Target transverse strain of FeCoNiPt (Pmmm): scan over strain along [010] under uniaxial stress

We searched for the strain along [010] under uniaxial stress that brought the transverse strain of FeCoNiPt (Pmmm) to -0.26 %, within 0.06 %, using PBEsol calculations in GPAW 26.7.0. Calculations were possible only at -1.5, -0.75, +0.75 and +1.5 %, so the search was restricted to these settings.

The search began with a run at -0.75 % and a result of 0.29 %.

The result was too high, and it is known that a crystal that is stretched in one direction usually shrinks across it. The search therefore moved to +0.75 %, which gave -0.28 %.

With this result inside the tolerance, the search was complete after two runs.

By interpolating between the runs, we estimated that exactly -0.26 % lay at about +0.697 %.